Which of 10 crystals that contain selenium has a band gap of 0.7 eV, within 0.1 eV? The band gap is calculated for one candidate at a time with revPBE in FLEUR. Structural relaxation was not part of these runs. It had been done before, with PBE. For every candidate, the mean atomic mass is known in advance:

| candidate | structure | mean atomic mass (u) |
|---|---|---|
| K8SeS3 | Pm-3m | 40.66 |
| LaTlSeS | R3m | 113.58 |
| Zn4SeS3 | P-43m | 54.58 |
| CuBiSeO | P4/nmm | 91.87 |
| Mn2TeSe | P-6m2 | 79.11 |
| Hg2TeSe | P3m1 | 151.94 |
| Na8SeS3 | Pm-3m | 29.92 |
| Pb2TeSe | R-3m | 155.24 |
| ZnSnSeS | P3m1 | 73.78 |
| NaAu3Se2 | P-3m1 | 128.64 |

For crystals that contain selenium, earlier results suggest that the mean atomic mass and the band gap mostly move in opposite directions. Candidates with a higher mean atomic mass are therefore expected to have a smaller band gap. The first candidate is Na8SeS3, with a band gap of 2.5 eV. Because the last result exceeds the target, LaTlSeS is taken next for its higher mean atomic mass of 113.58 u. Its result is 2.0 eV. Since the value is too high, the next crystal should have a higher mean atomic mass. The choice is Pb2TeSe, at 155.24 u, and it yields 0.7 eV. The deviation is within the tolerance. The crystal sought has therefore been found after three runs.